The aim here is a uniaxial stress of -0.38 GPa for K2Sn2SbAs (P3m1), accurate to 0.08 GPa, and the setting to vary is the strain along [1-100] under uniaxial stress. All runs use PBE in VASP 6.6.1. It is worth stating the constraint explicitly: the only settings available for runs are -2, -1, +1 and +2 %.

At +2 %, the starting point, the result is 0.73 GPa.

The value so far is too high. Since more stretching needs more tensile stress, the next setting should lie on the side this indicates, and so we take -1 %, which gives -0.39 GPa.

With this the target of -0.38 GPa is reached within the tolerance, and the search ends after two runs.